The density of crystals of three elements: a search for a given value

The question was which of 17 crystals of three elements had a density of 8.38 g/cm³, within 0.30 g/cm³. The density was calculated for one candidate at a time with vdW-DF3-opt2 in Quantum ESPRESSO 7.5. The mean atomic mass of each candidate was already known and is listed in the following table.

```
candidate                 mean atomic mass (u)
VPdPt (Pmmn)                             117.5
Al4PN3 (Pm-3m)                            22.6
Sr2Ti2O5 (P4/mmm)                         39.0
GaInS3 (P6_3/mmc)                         56.1
KNbO3 (cubic perovskite)                  36.0
IrRu3O8 (Immm)                            52.0
Zn2CdS3 (Imm2)                            56.6
Sn3Te2Se (P-3m1)                         115.1
Zr3MoSi2 (Fmm2)                           71.0
Ti3TaGe2 (I4mm)                           78.3
MgGeAs2 (I-42d)                           61.7
LiNbO3 (P4mm)                             29.6
Sc3InO (Pm-3m)                            53.1
Zn2AlCu5 (I4/mmm)                         59.4
AlCu5Hg2 (I4/mmm)                         93.2
ZnSn3O4 (Amm2)                            60.7
Ge2As2O (Cmc2_1)                          62.2
```

For crystals of three elements, a higher mean atomic mass had mostly coincided with a higher density in earlier results, so candidates were selected with this in mind.

First, AlCu5Hg2 was calculated, with a result of 10.89 g/cm³.

As the result lay above the target, Zr3MoSi2 was taken next for its lower mean atomic mass of 71.0 u, and it gave 6.67 g/cm³.

The last two results, joined by a straight line, pointed to a mean atomic mass of about 80.0 u. The nearest remaining candidate, Ti3TaGe2 with 78.3 u, gave 8.14 g/cm³.

The search therefore ended with this crystal, which came within the tolerance of the target.